Which share of N replaced by As gives BN (zinc blende) a lattice parameter a of 4.21 Å, within 0.10 Å? We address this with PET-MAD-S 1.6 calculations in UPET. Calculations are available only at 0, 25, 75 and 100 %.

The initial setting is 25 %. It yields 3.96 Å. The result lies below the target. A second run at 100 % is needed to find the direction. It yields 4.78 Å. The target lies between the results at 25 % and 100 %, so the next run is at 75 %, between the two. It gives 4.51 Å. The search ends without a setting inside the tolerance. The target, 4.21 Å, falls between the results of the neighbours 25 % and 75 %. Of these, 25 % is closer, at 3.96 Å. A linear estimate places the target at about 48 %.